Which of 9 crystals with the cubic perovskite structure that contain oxygen has a density of states near the Fermi level of 0.371 states/eV per atom, within 0.010 states/eV per atom? To answer this, PBE calculations in GPAW 26.7.0 were run for one candidate at a time. Structure relaxation had been done earlier with PBEsol.

The table below gives the known mean atomic mass of every candidate.

```
candidate  mean atomic mass (u)
BaNbO3                    55.65
CaVO3                     27.80
RuBiO3                    71.61
NbPbO3                    69.62
BaFeO3                    48.23
RuPbO3                    71.25
BaMoO3                    56.26
TiBiO3                    60.97
CaNbO3                    36.20
```

The search drew on earlier results for crystals with the cubic perovskite structure that contain oxygen, in which a higher mean atomic mass mostly coincided with a higher density of states near the Fermi level.

1. The first candidate was NbPbO3, with a calculated density of states near the Fermi level of 0.393 states/eV per atom.
2. Too high. A lower mean atomic mass was sought, and TiBiO3, at 60.97 u, gave 0.459 states/eV per atom.
3. For TiBiO3, the value went the wrong way despite the rule of thumb. The mean atomic mass alone did not decide the outcome, and the search went on. Since the value exceeded the target, BaNbO3 was chosen for its lower mean atomic mass of 55.65 u. Its result was 0.247 states/eV per atom.
4. From the last two points, a straight line gave about 58.76 u for the mean atomic mass at the target. BaMoO3, with 56.26 u, was nearest among those left and gave 0.377 states/eV per atom.

This was the crystal sought, and the search for 0.371 states/eV per atom ended after four runs.